Selecting among crystals that contain phosphorus by Debye temperature

Goal: a Debye temperature of 322.0 K, within 10.0 K, among 8 crystals that contain phosphorus. Candidates are run singly with PET-OMAD-S in UPET. The table gives the known mean atomic mass of every candidate.

| candidate | mean atomic mass (u) |
|---|---|
| SiP2 (Pa-3) | 30.01 |
| TaAl2PO8 (P2) | 32.82 |
| LaNi2P2 (I4/mmm) | 63.65 |
| Al2GaBP2N2 (Pm) | 28.06 |
| Ca2Mg4Bi3P (P3m1) | 83.53 |
| Nb2AsP (Pmm2) | 72.93 |
| Y2SbP (P4/mmm) | 82.64 |
| AlGa2SbP2 (I-4m2) | 58.36 |

Earlier results for crystals that contain phosphorus show that those with a higher mean atomic mass mostly have a lower Debye temperature. This guides the choice of the next candidate.

1. Starting with Ca2Mg4Bi3P, the calculated Debye temperature is 239.5 K.
2. To raise the value, Nb2AsP (mean atomic mass 72.93 u, so lower) is tried: 440.2 K.
3. The last two results, joined by a straight line, point to a mean atomic mass of about 79.17 u. Next is Y2SbP (82.64 u): 319.8 K.

The target is met within the tolerance, and this crystal ends the search.